Which biaxial strain in the (11-20) plane gives ZnSiN2 (R-3m) a minimum direct gap of 2.518 eV, to within 0.020 eV? Runs with PBEsol in Quantum ESPRESSO settle the question. Only the settings -2, -1, 0, +1 and +2 % are available for runs.

The first run, at 0 %, gives 2.809 eV. The value is above the target. A single run gives no direction, so you try -2 % next and get 2.893 eV.

The value moved away from the target. You switch to +1 % on the other side and get 2.679 eV. The direction is right and the step too small. A run at +2 %, further on, gives 2.523 eV. That meets the target within the tolerance. The search ends here, after four runs.

The table below lists every run described above, in the order in which they were made.

| strain (%) | minimum direct gap (eV) |
|---|---|
| 0 | 2.809 |
| -2 | 2.893 |
| 1 | 2.679 |
| 2 | 2.523 |